The question is at which biaxial strain in its plane the band gap of Sc2TeSe2 (single layer) reaches 1.236 eV, within 0.020 eV. I answered it with LDA calculations in FLEUR MaX-R8.1. The crystal structures were relaxed with PBEsol beforehand, and these calculations use those geometries. The set of possible settings is fixed: 0, +1.2, +2.4 and +3.6 %.

A first calculation at 0 % returns 0.900 eV.

The first result, taken at the outermost setting, was under the target. The search can only move one way from there, so +1.2 % followed, giving 1.023 eV.

A linear estimate from the last two points puts the target near +3.3 %. The closest setting that can be run is +3.6 %, and it gives 1.238 eV.

That meets the target within the tolerance, and the search ends there.